Target: a volume per atom of 11.76 Å³ ± 0.01 Å³ for ScGaIn4N6 (C2/m). The setting varied is biaxial strain in the (001) plane, and each run is a PBEsol calculation in VASP. The available settings are limited to -2.4, -1.6, -0.8 and 0 %.

The first run, at -1.6 %, gives 11.66 Å³. The current value is too low, and stretching a crystal usually gives it more volume. The search therefore continued with -0.8 %, which produced 11.76 Å³. This is within the tolerance of the target, so the search ends here.